## Screening of crystals of four elements for a given effective electron mass

This section searches 9 crystals of four elements for an effective electron mass of 0.499 mₑ ± 0.020 mₑ. Calculations use vdW-DF-cx in SIESTA 5.4.2, one candidate at a time. Structure relaxation was carried out with PBE prior to the calculations reported here. The table lists the band gap of every candidate, taken from earlier calculations.

| candidate | structure | band gap (eV) |
|---|---|---|
| Rb3NaMg4F12 | Im-3m | 6.8 |
| RbNa3Mg4F12 | Im-3m | 6.3 |
| Mg2SiSnO6 | Cm | 2.3 |
| GaIn2BN4 | Pm | 0.5 |
| Ba2SrZr3O9 | P4/mmm | 3.1 |
| ZnCdSn2O6 | R3 | 1.0 |
| Zn2CdHgS4 | P3m1 | 0.7 |
| Ga3InCu4O8 | P-3m1 | 0.5 |
| Sr2ZrPbO6 | P4/mbm | 1.1 |

Earlier results for crystals of four elements show that those with a larger band gap mostly have a larger effective electron mass. This guides the choice of candidates. The search starts with RbNa3Mg4F12, which gives 0.532 mₑ. Above target. A candidate with a smaller band gap is taken: Ba2SrZr3O9, band gap = 3.1 eV, giving 0.494 mₑ. Search complete: this crystal meets 0.499 mₑ.